The target is a lattice parameter a of 3.6581 Å for LuYAl2O6 (P4/mmm), within 0.0020 Å, and the variable to adjust is the pressure. Each run was a calculation with PBEsol in VASP. Only a fixed set of settings was available for the calculations, namely 0, 1.5, 3, 4.5 and 6 GPa, so the answer has to be one of these.

Starting at 0 GPa gives a value of 3.6669 Å.

It is known that pressure usually shortens the lattice parameters. As the result up to this point was too high, this pointed towards 1.5 GPa, which gave 3.6586 Å. The result is within the tolerance of the target, so the search finished after two runs.